Calculations with PET-MAD-S 1.6 in UPET 0.3.1 were used to find the biaxial strain in the (001) plane that brings the density of Zr4HfTi3Si8 (Pm) to 5.79 g/cm³ within 0.01 g/cm³. The computed settings are restricted to -1.5, -0.75, 0, +0.75 and +1.5 %.

The first run, at 0 %, gives 5.72 g/cm³. Because stretching a crystal usually lowers its density and the present value is too low, setting −0.75 % was taken next. It gave 5.78 g/cm³. This value lies within the tolerance of the target, and the search stops here.